Screening crystals that contain magnesium for a target elastic constant C11

Calculations with MACE-MPA-0 in MACE, one candidate at a time, are used to find which of 10 crystals that contain magnesium has an elastic constant C11 of 101.5 GPa, allowing 8.0 GPa.

What earlier calculations tell us about the volume per atom of the candidates is summarised in this table.

| candidate | structure | volume per atom (Å³) |
|---|---|---|
| MgHfIn2O6 | P-3m1 | 13.00 |
| LiMgPtSn | F-43m | 17.08 |
| MgCo6Sn6 | P6/mmm | 16.24 |
| Mg2Ga3InO8 | R-3m | 11.36 |
| LaMgNO | P4/mmm | 15.03 |
| KYMgN2 | P-4m2 | 21.09 |
| MgSc4P4O | P-43m | 19.14 |
| Mg6CdO7 | R-3m | 10.19 |
| Mg4MnO5 | I4/mmm | 10.11 |
| MgZn2GeO4 | P3m1 | 13.43 |

Earlier results for crystals that contain magnesium offer a useful guide: among them, a larger volume per atom mostly goes with a lower elastic constant C11. That pattern shapes the choice of which candidate to try. For MgHfIn2O6, the first crystal tried, the result is 203.2 GPa. Since the value is above the target, the search moves to a crystal with a larger volume per atom, namely LiMgPtSn (17.08 Å³), which gives 102.9 GPa. This is within the tolerance of the target value, so this crystal is the answer.